Among 11 crystals of space group Pm-3m, we look for one with a formation energy of −1.9803 eV/atom within 0.0700 eV/atom, calculating the formation energy with PBE+D3 in CP2K for one candidate at a time.

Previous calculations already determine the mean nearest-neighbour distance for every candidate, which the table summarises.

\begin{tabular}{lr}
\hline
candidate & mean nearest-neighbour distance (Å) \\
\hline
Ca3PbO & 2.62 \\
Li3BrO & 2.13 \\
Te3Se5 & 2.97 \\
Sr3SnO & 2.79 \\
BaCd3O4 & 2.52 \\
BaCa3O & 2.87 \\
CaMg3O4 & 2.22 \\
Sr3GeO & 2.75 \\
RbNa3F4 & 2.54 \\
Ca3MgO4 & 2.36 \\
Li3ClO & 2.08 \\
\hline
\end{tabular}

The choice follows a trend from earlier results for crystals of space group Pm-3m: where the mean nearest-neighbour distance is larger, the formation energy is mostly higher as well.

The first candidate is Sr3SnO, and its formation energy comes out as −1.5379 eV/atom. We continue with Ca3PbO, whose mean nearest-neighbour distance is smaller at 2.62 Å, because the last result is too high. This yields −1.6479 eV/atom. From a linear estimate through the last two results, the target lies at a mean nearest-neighbour distance of about 2.11 Å. The closest remaining crystal, Li3BrO (2.13 Å), gives −1.8793 eV/atom. Since the result is too high, the next candidate has a smaller mean nearest-neighbour distance. We choose Li3ClO (2.08 Å) and obtain −1.9691 eV/atom. With this value within the tolerance, the search has found its crystal after four runs.